TlI (rock salt), density. Want 6.077 g/cm³, within 0.008 g/cm³. Will scan biaxial strain in the (001) plane. PBE calculations in VASP 6.6.1. We can compute at -0.5, 0, +0.5 and +1 % and at no other settings.

Initial setting +0.5 %. Got 6.029 g/cm³. So far the value is too low. We know that stretching a crystal usually lowers its density. That points to 0 %, which gives 6.081 g/cm³. This is within the tolerance of the target. The search ends. Interpolating between runs, exactly 6.077 g/cm³ would come at about +0.038 %.